Finding the pressure that gives BaZr3O6 (R32) a chosen volume per atom

The goal is a volume per atom of 12.779 Å³ for BaZr3O6 (R32), with a tolerance of 0.060 Å³. We vary the pressure and calculate each case with PBEsol in VASP. Only a fixed set of settings can be run: 0, 5, 10 and 15 GPa.

The search begins at 0 GPa, and this run gives 13.617 Å³.

Here the result is too high. Since pressure lowers the volume per atom, we can tell where to look rather than guess. The next run uses 10 GPa, and it yields 12.821 Å³.

This is within the tolerance of the target, so the search ends after two runs.